Search among crystals of four elements for a wanted effective hole mass

This search went through 8 crystals of four elements to find one with an effective hole mass of 0.29 mₑ, within 0.05 mₑ, with the effective hole mass obtained for each candidate in turn from LDA calculations in SIESTA 5.4.2. Earlier calculations had given the minimum direct gap for every candidate. The values were as follows.

```
candidate   structure  minimum direct gap (eV)
SiGe2SnO8        Cmmm                    1.668
AlSiPS           P3m1                    1.825
Ba3CaTa2O9      P-3m1                    3.350
TiSnPb2O6        I4mm                    2.611
ScSnSe2I        I-4m2                    0.517
MgScS2I         I-4m2                    1.986
Y3Sc2In3N8         Cm                    1.091
GaAg2BiO4       P-3m1                    1.595
```

Previous results for crystals of four elements pointed to a larger effective hole mass in those with a larger minimum direct gap, and this served as the guide for the search.

1. SiGe2SnO8 was taken first, and its effective hole mass came out at 1.40 mₑ.
2. With the result too high, we chose ScSnSe2I, whose minimum direct gap of 0.517 eV was smaller. Its calculation gave 0.19 mₑ.
3. The value fell short of the target, so the search turned to a crystal with a larger minimum direct gap, Y3Sc2In3N8 at 1.091 eV. The result was 0.52 mₑ.

The search ended without a match. From the results so far and the rule that guided the search, the wanted crystal was expected to have a minimum direct gap between 0.517 eV and 1.091 eV, but none of the untried candidates fell in that range. The closest result was that of ScSnSe2I, at 0.19 mₑ.